This brief searches 9 crystals of two elements for one whose maximum zone-centre phonon frequency without LO shift is 472.16 cm⁻¹, to within 10.00 cm⁻¹. Each candidate is calculated in turn with SevenNet-l3i5, using SevenNet 0.13.0. The known values of the mean atomic mass for all candidates are as follows.

| candidate | structure | mean atomic mass (u) |
|---|---|---|
| SbAs | R3m | 98.3 |
| MgO | zinc blende | 20.2 |
| InN | rock salt | 64.4 |
| RuO2 | rutile | 44.4 |
| ScAl2 | cubic Laves | 33.0 |
| Zr3As4 | I-43d | 81.9 |
| HfCo3 | Cu3Au type | 88.8 |
| CoMo2 | fluorite | 83.6 |
| Li5Bi | R32 | 40.6 |

Within crystals of two elements, those with a higher mean atomic mass have mostly shown a lower maximum zone-centre phonon frequency without LO shift in earlier results, and this guides the search. Calculating SbAs first gives a maximum zone-centre phonon frequency without LO shift of 191.28 cm⁻¹. This is too low, so a crystal with a lower mean atomic mass is tried next: Li5Bi, whose mean atomic mass is 40.6 u. It gives 342.39 cm⁻¹. To bring the value up, the search moves to a lower mean atomic mass. With 20.2 u, MgO is chosen, and it gives 475.43 cm⁻¹. With this result, the search has found its crystal after three runs.